A computational search of crystals of space group Pnma for a specified maximum atomic spin moment

We search 12 crystals of space group Pnma for one with a maximum atomic spin moment of 3.7 μB to within 0.2 μB, computing each candidate in turn with PBE+U in VASP. Previous calculations provide the following values of volume per atom for the candidates:

| candidate | volume per atom (Å³) |
|---|---|
| LiCoCuO2 | 10.5 |
| InTlFeO3 | 17.7 |
| NaFeCuO2 | 12.6 |
| CoTeO3 | 12.3 |
| BaGdGa | 33.6 |
| MnPdBO4 | 13.7 |
| EuMnSe2 | 29.2 |
| EuGaAg2 | 22.9 |
| EuY2Se4 | 27.9 |
| GaCo2O3F | 11.9 |
| CsEuBr3 | 42.1 |
| MnFeAuO4 | 12.0 |

For crystals of space group Pnma, a larger maximum atomic spin moment has mostly been found together with a larger volume per atom, and the selection relies on this.

Starting with LiCoCuO2, we obtain a maximum atomic spin moment of 2.6 μB. Since the value lies below the target, we choose MnPdBO4, a crystal with a larger volume per atom (13.7 Å³). It returns 4.1 μB. Linear estimation gives a volume per atom of about 12.8 Å³ for the target. Among the candidates left, NaFeCuO2 lies nearest at 12.6 Å³, and its result is 3.7 μB. This crystal meets the target of 3.7 μB within the tolerance, so the search stops here.